Finding a crystal with the wanted Fermi velocity among crystals that contain indium

We have 8 crystals that contain indium and want the one whose Fermi velocity is 12.4 ×10⁵ m/s, give or take 0.3 ×10⁵ m/s. Using r2SCAN+D4 in VASP, we compute the Fermi velocity candidate by candidate. Earlier calculations give us the mean nearest-neighbour distance of every candidate, listed below.

```
candidate	mean nearest-neighbour distance (Å)
AgInTe2 (P4/mmm)	2.97
InSe (zinc blende)	2.81
In2Au (antifluorite)	2.84
AgInTe2 (R-3m)	2.98
InAgSe2 (R-3m)	2.79
InAg (P4/mmm)	3.04
In2AsP (R-3m)	2.77
InSe (NiAs type)	2.93
```

Earlier results for crystals that contain indium show that those with a larger mean nearest-neighbour distance mostly have a higher Fermi velocity. We use this to guide the choice.

1. Our first calculation, for AgInTe2 (R-3m), gives 5.8 ×10⁵ m/s.
2. Too low, so we move to a larger mean nearest-neighbour distance and try InAg (3.04 Å), which gives 12.2 ×10⁵ m/s.

Close enough to 12.4 ×10⁵ m/s. This crystal is the one we were after.